Of 10 crystals that contain calcium, one was sought with a formation energy of -3.0075 eV/atom, within 0.1000 eV/atom. The formation energy was calculated candidate by candidate, using SCAN in VASP 6.6.1.

For each candidate the volume per atom had been calculated before. The table gives these values.

| candidate | volume per atom (Å³) |
|---|---|
| Ca2MgSbN (P4/mmm) | 20.65 |
| CaGe2 (I4/mmm) | 24.29 |
| Ca2MgPN (P4/mmm) | 18.59 |
| CaHBr (P6_3/mmc) | 19.00 |
| CsCaF3 (cubic perovskite) | 18.25 |
| CaCo2S4 (spinel) | 18.45 |
| Ca2MgAsN (P4/mmm) | 19.15 |
| Ca2TaBiO6 (C2/m) | 13.88 |
| CaZrAl2O6 (P4/mmm) | 9.68 |
| Ca2TeSe (R3m) | 39.33 |

The next candidate was chosen using earlier results for crystals that contain calcium, in which a larger volume per atom mostly came with a higher formation energy.

First candidate: CaCo2S4. Its formation energy came out as -0.8813 eV/atom. Too high, so a crystal with a smaller volume per atom was taken next: CaZrAl2O6 (volume per atom 9.68 Å³). It gave -3.3258 eV/atom. A linear estimate gave a volume per atom of about 10.82 Å³ for the target. Among the remaining crystals, Ca2TaBiO6 (13.88 Å³) came nearest. It gave -2.7556 eV/atom. The search ended without a match. The results so far and the rule guiding the search indicated that the wanted crystal should have a volume per atom between 9.68 Å³ and 13.88 Å³, but none of the untried candidates fell in that range. The closest result was that of Ca2TaBiO6, at -2.7556 eV/atom.